This search determines the biaxial strain in the (0001) plane that brings the in-plane stress of CaZn2 (P6/mmm) to -1.2 GPa, within 0.1 GPa. Calculations use PBE and are performed in GPAW. Runs are available only at the following settings: -2, -1, +1 and +2 %.

At +1 %, the calculated value is 0.7 GPa. As more stretching needs more tensile stress, a value that is too high indicates on which side to continue. The next run uses -1 % and yields -0.5 GPa.

A straight line through the two most recent results crosses the target at approximately -2.2 %. Calculated at -2 %: -1.2 GPa. This value lies within the tolerance around the target of -1.2 GPa, so the search stops here.